Screening sheets that contain oxygen for a target ionisation energy

We are looking for a crystal among 10 sheets that contain oxygen whose ionisation energy is 5.09 eV, to within 0.20 eV. Each candidate is calculated with r2SCAN+rVV10 in VASP 6.6.1, one after the other. Below are the values of band gap for all candidates, as obtained in earlier calculations.

```
candidate          form  band gap (eV)
MoO3           3 layers           2.27
B2O3           2 layers           5.81
SnPHO3         2 layers           3.98
CrH2O2     single layer           1.08
ZnMoO4         2 layers           3.09
GeO            3 layers           1.45
FeH2O2         3 layers           0.24
TiGeO3     single layer           1.92
HfSnO3     single layer           3.95
PdN2O6         2 layers           1.87
```

Among sheets that contain oxygen, a larger band gap has mostly gone together with a higher ionisation energy in earlier results. That trend helps decide which candidate to try next. For the first candidate, PdN2O6, the result is 7.28 eV. Since the value is too high, we picked FeH2O2, which has a smaller band gap of 0.24 eV. The result is 1.24 eV. A linear estimate from the two most recent results gives a band gap of about 1.28 eV. The nearest remaining crystal is GeO, with 1.45 eV, and it gives 5.09 eV. This crystal meets the target within the tolerance, so no further candidates were needed after three runs.